**Matching a wanted effective hole mass across crystals that contain sodium**

Which of 10 crystals that contain sodium has an effective hole mass of 0.72 mₑ, within 0.08 mₑ? The effective hole mass is calculated with r2SCAN in VASP, one candidate at a time.

The band gap of every candidate is already known from earlier calculations. The table lists these values.

| candidate | structure | band gap (eV) |
|---|---|---|
| NaBeBi | P6_3/mmc | 1.09 |
| Na2Zn2O3 | P2_1/c | 1.57 |
| NaMgBi | P4/nmm | 0.77 |
| Na2AlBSe4 | I-4 | 3.35 |
| K3NaTe2O6 | P-3 | 3.94 |
| NaLaZrHfO6 | I-4 | 4.37 |
| NaCNO | R3m | 5.00 |
| NaSrIn3P4 | P-43m | 0.64 |
| Cs2NaBiBr6 | Fm-3m | 3.49 |
| Na2CdSe2O6 | R-3m | 4.33 |

Earlier results for crystals that contain sodium show that those with a larger band gap mostly have a larger effective hole mass. This guides the choice of the next candidate. For the first candidate, NaSrIn3P4, the result is 0.28 mₑ. Too low, so we move to a larger band gap. For NaBeBi, with 1.09 eV, the result is 0.18 mₑ. The result for NaBeBi moved away from the target, against the rule of thumb. So the band gap is not all that counts, and the search goes on. As the result lay below the target, Na2Zn2O3 was taken next for its larger band gap of 1.57 eV, and it gave 0.77 mₑ. This crystal is the one sought, and the search ends.